This work finds, by EAM calculations with LAMMPS, the biaxial strain in the (001) plane for which the volume per atom of Ta7W (Im-3m) equals 17.888 Å³ to within 0.030 Å³. We considered exclusively the values 0, +1.5, +3 and +4.5 %.

At +3 %, the initial calculation yields 18.055 Å³. Physical reasoning sets the next step: stretching a crystal usually gives it more volume. As the value is too high, the search continues at +1.5 % and obtains 17.868 Å³. This lies within the tolerance of the target, so the search ends after two runs.